Among 11 single layers, I want the one whose ionisation energy comes to 6.921 eV within 0.100 eV. The ionisation energy is calculated with HSE06@PBE in GPAW, candidate by candidate. Structure relaxation was done earlier, with LDA.

From earlier calculations I already have the band gap of each candidate:

| candidate | band gap (eV) |
|---|---|
| Mg4I3Br5 | 5.01 |
| HfSeS | 1.42 |
| GeTe | 0.86 |
| BiSb3Se6 | 1.00 |
| SnTe | 0.76 |
| SnSeS | 1.59 |
| Mg4I5Br3 | 4.72 |
| ZnCd3Cl8 | 5.64 |
| SnBi2Te4 | 0.91 |
| ZrHfBr2N2 | 3.02 |
| PbS | 2.10 |

In earlier results for single layers, band gaps and ionisation energies mostly rise together, a larger band gap with a higher ionisation energy. That guides which candidate I try.

First candidate: HfSeS. Its ionisation energy comes out as 6.083 eV. Since the value is too low, I pick PbS, whose band gap is larger at 2.10 eV. Result: 4.596 eV. The result for PbS moved away from the target, against the rule of thumb, so band gap is not all that counts. I carry on. Since the value is too low, I pick Mg4I3Br5, whose band gap is larger at 5.01 eV. Result: 6.913 eV. This crystal meets the target of 6.921 eV, and the search is over.